At which strain along [0001] under uniaxial stress does the density of Ge3Sn (P6_3mc) come to 5.753 g/cm³, within 0.010 g/cm³? Calculations with LDA in CP2K 2026.2 answer this. Only the settings -3, -1.5, 0, +1.5 and +3 % are available for this search.

A first run at 0 % returns 5.696 g/cm³. The value so far is too low. Since stretching a crystal usually lowers its density, the search moves to -1.5 %, which gives 5.753 g/cm³. This result is close enough to 5.753 g/cm³, and the search ends after two runs.